For La2Lu2Y2O9 (P3m1), the task is to tune the strain along [0001] under uniaxial stress until the density is 7.32 g/cm³, within 0.01 g/cm³. Each setting is calculated with r2SCAN in the unnamed code. The available settings are -2.4, -1.2, 0, +1.2 and +2.4 %, and any answer must come from this list.

At 0 %, the starting point, the result is 7.40 g/cm³. Our current value was too high. Physics helps here: stretching a crystal usually lowers its density. That fixes the side of the next setting, +2.4 %, and the run there gave 7.32 g/cm³. This lies close enough to the target value of 7.32 g/cm³, so no further runs are needed.